Setting the band gap of BP (wurtzite) by varying the pressure

At what pressure does the band gap of BP (wurtzite) reach 1.00 eV, to within 0.01 eV? We answer this with r2SCAN calculations in VASP. Calculations are available only at 0, 2, 4 and 8 GPa, so the answer has to be one of these settings.

Starting at 0 GPa, we find 1.20 eV. The first run used a setting at the end of the available range, and its result was too high. Only settings on one side therefore remain, and the next to try is 2 GPa, which gives 1.15 eV. The linear estimate from the last two runs is about 8.0 GPa. The nearest setting we can use is 8 GPa, giving 1.00 eV. We have thus reached 1.00 eV within the tolerance, and the search finishes here.

For reference, the table below gathers all the runs, in the order in which they were made.

| pressure (GPa) | band gap (eV) |
|---|---|
| 0 | 1.20 |
| 2 | 1.15 |
| 8 | 1.00 |